The lattice parameter b of In2PN (Pmc2_1) is to be brought to 6.140 Å, within 0.030 Å. The required share of In replaced by Al is found by runs with PBE, done in VASP. Available settings: 0, 25, 62.5, 87.5 and 100 %. No other settings can be run.

The first run is made at 25 %. It gives 6.570 Å.

The value is too high. Which way to go cannot be told from one run. A second run at 87.5 % gives 6.152 Å. With this, the tolerance is met after two runs. No further runs are made.